**Finding a crystal with a chosen elastic constant C12 among elemental crystals**

This search covers 11 elemental crystals. The goal is an elastic constant C12 of 170.3 GPa, within 7.0 GPa. Candidates are calculated one at a time with vdW-DF-cx in SIESTA 5.4.2. The table below lists the volume per atom of each candidate from earlier calculations.

\begin{tabular}{lr}
\hline
candidate & volume per atom (Å³) \\
\hline
Si (Pm-3m) & 16.4 \\
Ag (bcc) & 17.1 \\
S (Pm-3m) & 17.1 \\
In (bcc) & 26.8 \\
Ti (fcc) & 16.9 \\
Sn (P6\_3/mmc) & 35.9 \\
Au (bcc) & 17.5 \\
Sn (Pm-3m) & 28.9 \\
Pd (fcc) & 14.6 \\
Ir (fcc) & 14.2 \\
Co (fcc) & 10.5 \\
\hline
\end{tabular}

Among elemental crystals, a larger volume per atom mostly goes with a lower elastic constant C12. This is known from earlier results. It guides the choice of candidates. We start with In. The result is 37.9 GPa. This is too low. So we pick a crystal with a smaller volume per atom: Pd, with 14.6 Å³. It gives 180.9 GPa. A linear estimate from the last two results points to a volume per atom near 15.5 Å³. The closest remaining candidate is Si (16.4 Å³). The result is 40.2 GPa. The search ends here without a match. Based on the results so far and the rule that guided the search, the wanted crystal should have a volume per atom between 14.6 Å³ and 16.4 Å³. None of the untried candidates has a volume per atom in that range. The closest result was that of Pd, with 180.9 GPa. The search took three runs in total.